## Finding the biaxial strain in the (0001) plane at which Zn6CdTe4Se3 (R3m) attains a target volume per atom

The question here is at which biaxial strain in the (0001) plane the volume per atom of Zn6CdTe4Se3 (R3m) reaches 27.99 Å³, within 0.06 Å³. I answered it with r2SCAN calculations in VASP. Only a fixed set of settings could be run, namely 0, +1, +2 and +3 %.

The first run, at 0 %, gave 26.86 Å³. The last result was too low, and because stretching a crystal usually gives it more volume, the following run used +2 %. It returned 27.61 Å³. A straight line through the last two runs reaches the target at about +3.0 %. The nearest available setting is +3 %, and it gave 27.99 Å³. This is within the tolerance, so the search ended there after three runs.